## Selecting one of the crystals of the Cu3Au type that contain silicon by its volume per atom

Which of 12 crystals of the Cu3Au type that contain silicon has a volume per atom of 12.5 Å³, within 0.3 Å³? We calculate the volume per atom with PBE in the unnamed code, one candidate at a time. The mean atomic mass is already known for each candidate. The table lists it.

| candidate | mean atomic mass (u) |
|---|---|
| W3Si | 145 |
| CoSi3 | 36 |
| Si3P | 29 |
| Zr3Si | 75 |
| SiC3 | 16 |
| Si3S | 29 |
| NbSi3 | 44 |
| Si3Br | 41 |
| MnSi3 | 35 |
| Mo3Si | 79 |
| Eu3Si | 121 |
| BeSi3 | 23 |

We use a trend from earlier results. In crystals of the Cu3Au type that contain silicon, the volume per atom is mostly larger when the mean atomic mass is higher.

We calculate NbSi3 first. It gives 14.7 Å³. Above the target. Next candidate: BeSi3, with a lower mean atomic mass of 23 u. Result: 12.8 Å³. This is the crystal we wanted. It took two runs.